Which thickness of a film with (111) faces gives CaF2 (fluorite) an electron affinity of 1.33 eV, within 0.01 eV? We find out by calculation with PBEsol in VASP 6.6.1. Only the settings 6.3, 9.4, 12.5 and 15.7 Å are open to us.

The starting point is 15.7 Å. There the value is 1.26 eV.

The search starts at the edge of the range of settings. That first value is already too low. So every remaining candidate lies on one side. Next comes 9.4 Å. The result is 1.33 eV. This meets the target within the tolerance. The search took two runs.